The goal is a lattice parameter b of 13.053 Å for Ta2O5 (Pmmn), give or take 0.010 Å. The question is what share of Ta replaced by Lu gets there. We use PBEsol calculations in the unnamed code to find out. Runs were possible at a fixed set of settings only. These were 0, 6.25, 12.5 and 25 %.

The first run is at 0 %. It gives 12.993 Å. The search began at an extreme setting. The result came out too low. Only settings on one side can raise it, so 6.25 % is next. The new value is 13.052 Å. The value is within the tolerance. No further runs are needed.